The question here is which of 8 sheets that contain tellurium has a minimum direct gap of 1.26 eV, within 0.03 eV. We calculate the minimum direct gap for one candidate at a time with rev-vdW-DF2 in VASP.

From previous calculations, we already know the mean nearest-neighbour distance of every candidate. They are listed below.

| candidate | form | mean nearest-neighbour distance (Å) |
|---|---|---|
| WMoTeS3 | 2 layers | 2.458 |
| BiSbTeSe2 | 2 layers | 2.923 |
| WMoTe2Se2 | single layer | 2.602 |
| SnSb2Te2S2 | single layer | 2.885 |
| GeSnTeS | 2 layers | 2.658 |
| SnPbTe2 | 3 layers | 2.983 |
| WTe2 | turned 180°, Te over Te | 2.735 |
| WMoTe2S2 | 2 layers | 2.513 |

To choose among the candidates, we lean on earlier results for sheets that contain tellurium. In those, a larger mean nearest-neighbour distance mostly came with a smaller minimum direct gap.

Starting with SnSb2Te2S2, we get 0.50 eV. Too low, so the next candidate should have a smaller mean nearest-neighbour distance. We take WMoTe2S2 (2.513 Å) and get 1.25 eV. With 1.25 eV, WMoTe2S2 is within range of 1.26 eV. The search needed two runs.